Aim: among 12 crystals that contain gallium, find one with a band gap of 1.0 eV (tolerance 0.1 eV). Each candidate is calculated in turn with LDA, using CP2K 2026.2.

The candidates and their mean nearest-neighbour distances, known from earlier runs:

| candidate | mean nearest-neighbour distance (Å) |
|---|---|
| Ga2In4Sb3As2P (C2) | 2.5241 |
| Ga4SbAs2P (Pmm2) | 2.4123 |
| Sc2Al2GaP5 (Imm2) | 2.3831 |
| GaIn3H12 (R-3m) | 1.8286 |
| ZnGa2S4 (I-4) | 2.2768 |
| ScAl2GaN4 (P3m1) | 1.9122 |
| Al2Ga3InP6 (P3m1) | 2.3526 |
| AlGa2InAs4 (Cm) | 2.4551 |
| Ga3AsP2 (I-4m2) | 2.3610 |
| MnGa (P4/mmm) | 2.5781 |
| GaIn3Se4 (P3m1) | 2.5828 |
| AlGaBN3 (P3m1) | 1.7215 |

Past results for crystals that contain gallium: where the mean nearest-neighbour distance is larger, the band gap is mostly smaller. Choosing candidates on that basis. First candidate: GaIn3Se4, band gap 0.2 eV. That is below the target. Moved to a smaller mean nearest-neighbour distance with Ga3AsP2, at 2.3610 Å. Result: 1.2 eV. From a linear estimate the target should lie at a mean nearest-neighbour distance of about 2.4054 Å. The nearest candidate still untried is Ga4SbAs2P, at 2.4123 Å, which gives 0.3 eV. Result below target. Next candidate Sc2Al2GaP5, whose mean nearest-neighbour distance of 2.3831 Å is smaller. It gives 1.0 eV. This crystal meets the target of 1.0 eV. Search ended after four runs.